The task is to find which of 9 crystals of space group Pm-3 has a maximum zone-centre phonon frequency without LO shift of 337.80 cm⁻¹, within 5.00 cm⁻¹. We calculate the maximum zone-centre phonon frequency without LO shift one candidate at a time with PET-MAD-S 1.6 in UPET.

The mean atomic mass is known beforehand for each candidate:

| candidate | mean atomic mass (u) |
|---|---|
| Nb6AlAs | 82.42 |
| AlGaMo6 | 84.05 |
| Nb6BiSb | 111.02 |
| IrW7 | 184.89 |
| AlMo6Sn | 90.17 |
| Nb7Mo | 93.29 |
| Nb6AlIn | 87.40 |
| Al7Mo | 35.60 |
| Lu6InAu | 170.20 |

Within crystals of space group Pm-3, a higher mean atomic mass mostly means a lower maximum zone-centre phonon frequency without LO shift, as earlier results show. This trend steers the selection.

The first calculation, for Nb6AlIn, returns a maximum zone-centre phonon frequency without LO shift of 276.35 cm⁻¹. To raise the value, we pick a crystal with a lower mean atomic mass, Nb6AlAs at 82.42 u. It gives 296.13 cm⁻¹. The value undershoots, so we select Al7Mo, whose mean atomic mass of 35.60 u is lower. This gives 523.53 cm⁻¹. The search ends without a match. The results so far and the search rule put the wanted crystal at a mean atomic mass between 35.60 u and 82.42 u, but no untried candidate falls in that range. The closest result belongs to Nb6AlAs, at 296.13 cm⁻¹.